The following runs, performed with PBEsol in VASP 6.6.1, seek the strain along [110] under uniaxial stress that brings the transverse strain of ZrO2 (P4_2/nmc) to -0.36 %, with a tolerance of 0.04 %. Calculations are available only at the following settings: -2, -1, +1 and +2 %.

Starting at -2 %, the value obtained is 0.46 %. So far the result is too high. It is known that a crystal that is stretched in one direction usually shrinks across it. The search therefore moves to -1 %, which yields 0.22 %. A straight line through the last two runs reaches the target at about +1.4 %. The nearest available setting is +1 %, which gives -0.19 %. From the last two runs, a linear estimate puts the target at about +1.8 %. Of the settings available, +2 % lies closest, and there the result is -0.37 %. With this result inside the tolerance, the search is complete after four runs.